Which pressure gives LiNbS2 (P6_3/mmc) a lattice parameter a of 3.3526 Å, within 0.0060 Å? This is determined with PET-OMat-S in UPET 0.3.1. No settings other than 0, 3, 6 and 12 GPa are available for runs.

At 0 GPa the result is 3.3846 Å.

The value so far is too high. Since pressure usually shortens the lattice parameters, the next run uses 3 GPa, which gives 3.3503 Å. This meets the target within the tolerance. The search ends after two runs.